# SnC (P6_3mc): finding the biaxial strain in the (0001) plane that gives a target band gap

The aim was a band gap of 1.171 eV for SnC (P6_3mc), within 0.008 eV, by varying the biaxial strain in the (0001) plane. Calculations used r2SCAN in VASP. The structures used here had been relaxed with PBEsol. Only -1.6, -0.8, 0, +0.8 and +1.6 % are available as settings for the runs.

Starting at 0 %, we obtain 1.138 eV. The value is too low, and one run does not show which way to go. A run at −1.6 % gives 1.193 eV. A straight line through the last two runs points to about −0.96 %. The run at −0.8 %, the nearest setting, gives 1.173 eV. This lies within the tolerance, which ends the search after three runs.